## Screening crystals of space group C2/m that contain sulfur for a chosen value of the mean nearest-neighbour distance

We have 10 crystals of space group C2/m that contain sulfur and want one with a mean nearest-neighbour distance of 2.9278 Å, give or take 0.0400 Å. The mean nearest-neighbour distance is obtained from PBEsol calculations in VASP, for one candidate after another.

For each candidate the mean atomic mass is known in advance, as shown in the following table.

| candidate | mean atomic mass (u) |
|---|---|
| Ca3Nb4Pb3S16 | 63 |
| LaAg2PS4 | 64 |
| Nb5Te2S2 | 87 |
| Ca5SeS4 | 41 |
| ZrTi3S2O6 | 33 |
| Cd3Pb9Te6Se4S2 | 139 |
| HfAg2PbS4 | 91 |
| Pb5SeS4 | 124 |
| Pb2TeS | 144 |
| CaH2CS3Cl | 23 |

Earlier results for crystals of space group C2/m that contain sulfur show that those with a higher mean atomic mass mostly have a larger mean nearest-neighbour distance. This guides the choice of the next candidate. The search begins with HfAg2PbS4, which gives 2.6118 Å. The result lies below the target. We therefore move to Pb5SeS4, with a higher mean atomic mass of 124 u, and obtain 2.9527 Å. The result for Pb5SeS4, 2.9527 Å, lies within the tolerance, so we stop here.